Among 13 crystals that contain aluminium, one with a density of 5.867 g/cm³ ± 0.100 g/cm³ is sought. Each candidate is calculated in turn, using PBE in VASP.

The mean atomic mass of each candidate is already known:

```
candidate,mean atomic mass (u)
TiAl3 (Cu3Au type),32.2
Y2AlN3 (P321),41.1
AlAu2 (P4/nmm),140.3
ScAl3N4 (Cmc2_1),22.7
Al5TlCl2 (P4mm),51.3
Al3BN2 (P4/mmm),20.0
AlIn3 (I4/mmm),92.9
ScAl (CsCl type),36.0
AlInSbN2 (P3m1),58.3
AlAs3 (Pm-3n),62.9
CrAl3N4 (P-43m),23.6
Al2GaTe4 (I-4),90.6
Na3AlO3 (R3m),20.6
```

Among crystals that contain aluminium, a higher mean atomic mass mostly goes with a higher density, according to earlier results. The search uses this.

Starting with ScAl3N4, the calculation gives 3.281 g/cm³. The value is too low. AlInSbN2, with a higher mean atomic mass of 58.3 u, comes next and gives 5.809 g/cm³. This crystal is the one sought. Search complete.